**Finding the biaxial strain in the (100) plane that gives GaIn3As3P (Pm) the strain normal to the plane we want**

Here is how I looked for the biaxial strain in the (100) plane that brings the strain normal to the plane of GaIn3As3P (Pm) to −2.9 %, within 0.3 %. All runs used PET-MAD-S 1.6+D3(BJ) in UPET. Only -2.4, -1.2, +1.2 and +2.4 % are available as settings for these runs.

The first run, at −2.4 %, gave 2.6 %. With the current value too high, and given that a crystal that is stretched in a plane usually gets thinner across it, the sensible next step was +1.2 %. It produced −1.3 %. A straight line through the last two runs reaches the target at about +2.7 %. The nearest setting available is +2.4 %, which gave −2.7 %. Since that falls inside the tolerance, no further runs were needed. In total it took three runs.